The question is at which biaxial strain in the (111) plane the mean nearest-neighbour distance of ZnS (zinc blende) reaches 2.2940 Å, within 0.0007 Å. Calculations with LDA in SIESTA answer it. Runs are available only at the following settings: -1, -0.5, 0, +0.5 and +1 %.

Run one is at −1 %. It gives 2.2820 Å.

The value so far is too low. It is known that stretching a crystal usually moves its atoms apart. The next setting is chosen on the side this points to. That setting is −0.5 %. It gives 2.2872 Å.

By a linear estimate, the target lies near +0.15 %. The next run uses 0 %, which is nearest. It gives 2.2920 Å.

The direction was right, the step too short. A run at +0.5 % goes further. The result is 2.2942 Å.

The result matches the target of 2.2940 Å within the tolerance. The search stops after four runs.